## Finding the thickness of a film with (10-10) faces that gives CdSe (wurtzite) a chosen minimum direct gap

This page records a search for the thickness of a film with (10-10) faces at which the minimum direct gap of CdSe (wurtzite) comes to 1.8 eV, with a tolerance of 0.1 eV. All runs use PBE+D3(BJ) in CP2K. Any answer must be taken from the settings that can actually be run, which are 3.7, 7.5, 11.2 and 14.9 Å.

At 14.9 Å, the first value obtained is 1.1 eV. The first setting tried sits at the edge of the range, and the result was too low. Only settings on one side are left to try. 7.5 Å comes next and yields 1.4 eV. That was a move in the right direction, though not far enough, so we go on to 3.7 Å, which gives 1.8 eV. That is close enough to the target of 1.8 eV, and the search stops after three runs.

The runs mentioned on this page are tabulated below in the sequence they were done.

| thickness (Å) | minimum direct gap (eV) |
|---|---|
| 14.9 | 1.1 |
| 7.5 | 1.4 |
| 3.7 | 1.8 |